We want to know at which pressure the volume per atom of GaAlSb2 (P-4m2) reaches 25.519 Å³, within 0.100 Å³. We answer this with PET-OMAD-S+D3(BJ) calculations in UPET. Runs are available at 0, 2, 4 and 6 GPa and at no other settings.

We begin at 0 GPa and obtain 27.866 Å³.

The value obtained so far is too high. Since pressure lowers the volume per atom, the next run uses 2 GPa, which gives 26.923 Å³.

The result moved the right way but is still short of the target, so we go on to 4 GPa, which gives 26.147 Å³.

The linear estimate from the last two runs is about 5.6 GPa. The nearest setting we can use is 6 GPa, and it gives 25.474 Å³.

The result is close enough to the target of 25.519 Å³, and no further runs are needed.

Each of the runs above appears in the table below, in the order it was made.

| pressure (GPa) | volume per atom (Å³) |
|---|---|
| 0 | 27.866 |
| 2 | 26.923 |
| 4 | 26.147 |
| 6 | 25.474 |